Using GPAW 26.7.0 with PBE, we search for the share of Te replaced by S at which Sc3BiTe4Se2 (single layer) reaches a formation energy of -1.220 eV/atom, within 0.020 eV/atom. Calculations are available only at the following settings: 0, 25, 50, 75 and 100 %.

The first run, at 75 %, gives -1.339 eV/atom.
This lies below the target. To learn which way the value moves, we add a run at 50 %, and it gives -1.232 eV/atom.
With this, the target of -1.220 eV/atom is met within the tolerance, and the search is complete.